We search 10 crystals of two elements for one with a transverse speed of sound of 6.86 km/s within 0.09 km/s, calculating transverse speed of sound with PET-MAD-S 1.6 in UPET 0.3.1 for one candidate at a time. The volume per atom of the candidates, known from previous calculations, is listed below.

```
candidate,volume per atom (Å³)
InAg7 (Fm-3m),17.963
RbI3 (I4/mmm),43.325
FeAs2 (Pnnm),14.988
AlN (NiAs type),8.377
LaO (rock salt),17.069
YZn (CsCl type),22.715
ZnO (P4_2/mnm),12.307
TiC (zinc blende),13.114
NaBr (rock salt),26.325
RuSi (CsCl type),12.373
```

For crystals of two elements, a lower transverse speed of sound is mostly found together with a larger volume per atom, according to earlier results. Candidates are chosen accordingly. The search starts with TiC: 3.40 km/s. The result is too low. Next is a crystal with a smaller volume per atom: AlN, with 8.377 Å³. It gives 6.83 km/s. This crystal meets the criterion. The search ends after two runs.